# Search among crystals that contain carbon for a crystal with a prescribed longitudinal speed of sound

The aim was to identify, among 11 crystals that contain carbon, a crystal whose longitudinal speed of sound is 3.093 km/s to within 0.100 km/s, with each candidate calculated in turn by PET-OMat-S in UPET. The following table collects the volumes per atom of the candidates, which are known from earlier calculations.

```
candidate  structure  volume per atom (Å³)
V4MoAs4C        P3m1                14.060
CaAs2C          R-3m                30.922
VInGeC           R3m                19.476
Ta3MoC4        Pm-3m                11.028
CrMoCN          P3m1                 9.378
Nb2SiC          R-3m                14.403
Si6SnC           R3m                19.006
Ta3Al3C5    P6_3/mmc                11.288
Zr2W2C3          R3m                12.836
NbSi3Ge3C        R3m                18.669
GePb2C         P-4m2                26.049
```

Since earlier results for crystals that contain carbon show that a larger volume per atom mostly goes with a lower longitudinal speed of sound, the candidates are chosen with this in mind.

1. We began with VInGeC, whose longitudinal speed of sound comes out as 3.936 km/s.
2. The value lies above the target, and the next candidate, GePb2C, has a larger volume per atom of 26.049 Å³. It yields 3.115 km/s.

This matches the target of 3.093 km/s within the tolerance, so this crystal is the one in question.